# Finding the biaxial strain in the (100) plane that gives GaInSbAs (Pmm2) the volume per atom I want

Which biaxial strain in the (100) plane brings the volume per atom of GaInSbAs (Pmm2) to 28.567 Å³, within 0.090 Å³, can be answered with PBEsol calculations in VASP 6.6.1, and that is what was done here. We can run the calculation at -2.4, -1.2, 0, +1.2 and +2.4 % and at no other setting.

Starting at 0 %, the calculation yields 28.393 Å³. At this point the result is too low. We know that stretching a crystal usually gives it more volume, so the search moves to +2.4 %, and that run gives 29.293 Å³. The target is bracketed by the runs at 0 % and +2.4 %. Trying +1.2 %, which lies between the two, gives 28.861 Å³. The target of 28.567 Å³ lies between the results for 0 % and +1.2 %, which are neighbouring settings, but neither result is within the tolerance. The closest is 0 % at 28.393 Å³, and a straight line between the two results would reach the target at about +0.4 %.

Putting the runs together in the order they were made gives the following table.

| strain (%) | volume per atom (Å³) |
|---|---|
| 0 | 28.393 |
| 2.4 | 29.293 |
| 1.2 | 28.861 |